Runs with PBEsol in VASP 6.6.1 were made to find the biaxial strain in the (110) plane at which SiGeSn2O8 (I-4) had a density of 6.42 g/cm³, within 0.01 g/cm³. Calculations could be carried out only at -0.8, 0, +0.8 and +1.6 %.

The first run, at 0 %, gave 6.40 g/cm³.

The run left the value too low. As stretching a crystal usually lowers its density, the setting was moved to −0.8 %, and the result was 6.45 g/cm³. Between the neighbouring settings −0.8 % and 0 % the result crossed the target of 6.42 g/cm³, but neither setting gave a value within the tolerance, so no setting was found. The closest was 0 % at 6.40 g/cm³. On a straight line between the two results, the target was reached at about −0.32 %.